This section determines the pressure for which Si2SnCO8 (P3m1) has a minimum direct gap of 3.80 eV, with a tolerance of 0.02 eV. The calculations were done with VASP at the r2SCAN level. Geometry relaxation had been carried out with PBEsol and was not repeated here. Settings other than 0, 1.5, 3, 4.5 and 6 GPa cannot be run.

The first run, at 0 GPa, gives 3.38 eV. Run 1 was made at an extreme setting. Its result falls short of the target, which leaves the settings on one side as the only candidates. 3 GPa follows and yields 3.60 eV.

A linear estimate from the last two points puts the target near 5.7 GPa. The run at 6 GPa, the closest available setting, gives 3.79 eV. The deviation from the target is within the tolerance, which ends the search.